# Finding a crystal with a given elastic constant C12 among crystals that contain nitrogen

The question is which of 14 crystals that contain nitrogen has an elastic constant C12 of 99.96 GPa, within 9.00 GPa. The elastic constant C12 is calculated for one candidate at a time, with SevenNet-0 in SevenNet. The following table lists the volume per atom of the candidates. Each value is taken from earlier calculations.

| candidate | volume per atom (Å³) |
|---|---|
| HfNbN2 (P-3m1) | 11.3 |
| ZrAlMo4N6 (P-3m1) | 10.4 |
| Hf2TiCN2 (P-3m1) | 11.3 |
| Sc3AlN4 (Pm-3m) | 10.8 |
| HfTa2Nb2N5 (I4mm) | 11.1 |
| B2PN (R3m) | 8.7 |
| TaWMoN3 (P3m1) | 10.6 |
| ScInN2 (P4/mmm) | 12.3 |
| InN (zinc blende) | 16.2 |
| Si2PbN4 (I-42d) | 12.2 |
| Nb2WCN2 (P3m1) | 11.1 |
| ZnSiN2 (R3m) | 10.8 |
| RbTaN2 (R-3m) | 15.0 |
| TaVN2 (P-6m2) | 10.3 |

Among crystals that contain nitrogen, a larger volume per atom mostly goes with a lower elastic constant C12. Earlier results show this. We use it to choose the next candidate.

We start with Sc3AlN4. The calculation gives 132.31 GPa.

The value lies above the target. So the next candidate should have a larger volume per atom. We take HfNbN2, whose volume per atom is 11.3 Å³. The result is 239.97 GPa.

The result for HfNbN2 moved away from the target. This goes against the rule of thumb. So the volume per atom is not all that counts. The search goes on. Since the result is too high, the next candidate has a larger volume per atom. It is RbTaN2, whose volume per atom is 15.0 Å³. The calculation gives 123.50 GPa.

By a straight line through the last two results, the target lies near a volume per atom of 15.7 Å³. We take InN, whose volume per atom of 16.2 Å³ is closest among those left. It gives 96.16 GPa.

This value is close enough to 99.96 GPa. The search is complete after four runs.